At which biaxial strain in the (111) plane does the mean nearest-neighbour distance of LaAlO3 (cubic perovskite) come to 2.029 Å, to within 0.002 Å? We answer this question with PBEsol calculations in the unnamed code. Only the settings -2, -1, 0, +1 and +2 % may be used for runs. Intermediate values are not accessible.

At 0 %, the initial run gives 2.042 Å. We know from physics that stretching a crystal usually moves its atoms apart. With the present value too high, the appropriate next setting is -2 %, and the calculation there gives 2.017 Å. From a linear estimate based on the last two runs, the target should be reached at about -1.0 %. The run at -1 %, the nearest possible setting, gives 2.029 Å. The result therefore meets the target within the tolerance. In total, three runs were needed.